The volume per atom of PdPb2 (I4/mcm) depends on the pressure. Target: 24.13 Å³, tolerance 0.03 Å³. Each run is a MACE-MPA-0 calculation in MACE 0.3.16. We can run at 0, 0.5, 1 and 1.5 GPa and at no other setting.

We begin at 0 GPa and get 24.32 Å³. Current result: too high. From physics, pressure lowers the volume per atom. So the search moves to 0.5 GPa. Result: 24.12 Å³. This is within the tolerance. The search ends after two runs. By interpolation, the setting for exactly 24.13 Å³ is about 0.475 GPa.